# Finding the share of Ge replaced by C that gives Si4Ge5Sn (Imm2) a target lattice parameter b

This workflow looks for the share of Ge replaced by C that brings the lattice parameter b of Si4Ge5Sn (Imm2) to 16.40 Å, with a tolerance of 0.20 Å. The calculations use PBE in GPAW. Calculations are possible at 0, 40, 60, 80 and 100 %. Settings in between these values are not covered.

A first run is made at 80 %. It gives 16.90 Å. The value is too high. Since one run alone does not tell which direction lowers it, a second run follows at 100 %, giving 16.02 Å. Since 80 % and 100 % are neighbours among the available settings and their results bracket 16.40 Å without either being within the tolerance, no setting satisfies the search. The best available is 100 %, at 16.02 Å. Linear interpolation gives about 91 % for the target.